For Si2N2O (Cmc2_1), the biaxial strain in the (010) plane giving a minimum direct gap of 5.312 eV within 0.030 eV is located by calculations with PBEsol in GPAW 26.7.0 with local orbitals. Calculations are available only at the following settings: -3.6, -2.4, -1.2 and 0 %.

A first calculation at -3.6 % gives 5.698 eV. The first run used the extreme setting at one end of the available range, and its value was already too high. Only settings on one side of it could therefore bring the value down, and the next run used -2.4 %, which gave 5.513 eV. A linear estimate based on the last two runs points to about -1.1 %, and the nearest available setting, -1.2 %, yields 5.321 eV. This meets the target within the tolerance. In total, three runs were needed.